In this section, 9 crystals that contain germanium were searched for one with a band gap of 2.052 eV to within 0.100 eV. The runs were made one after another with LDA in VASP.

Values of the volume per atom, known for each candidate from earlier work, are given in the table below.

| candidate | structure | volume per atom (Å³) |
|---|---|---|
| W2MoSi5Ge | C2 | 13.404 |
| Si2GeSnC2 | P3m1 | 15.091 |
| Mg4Si3GeN8 | P1 | 10.696 |
| GeTe | wurtzite | 32.129 |
| HfGeO4 | Cmmm | 10.691 |
| TaInGe2O6 | Fm-3m | 12.863 |
| ZrVGe2 | P4/mmm | 17.383 |
| Zn2SiGeN4 | Pc | 10.536 |
| PdPtGe2 | Pmn2_1 | 15.802 |

The selection was guided by earlier results for crystals that contain germanium, in which the band gap was mostly smaller where the volume per atom was larger. The search began with Mg4Si3GeN8, which gave 3.925 eV. Since the result was too high, the search moved to ZrVGe2, a crystal with a larger volume per atom of 17.383 Å³. Its value was 0.000 eV. A linear estimate from the last two results placed the target near a volume per atom of 13.887 Å³. The closest remaining candidate was W2MoSi5Ge, with 13.404 Å³, which gave 0.000 eV. The value lay below the target. The next candidate therefore had a smaller volume per atom: TaInGe2O6, with 12.863 Å³, which gave 1.610 eV. The search ended without a match. Taken together with the rule that had guided it, the results indicated that the desired crystal would have its volume per atom between 10.696 Å³ and 12.863 Å³, yet none of the candidates still untried fell within that range. The nearest value obtained was that of TaInGe2O6, at 1.610 eV.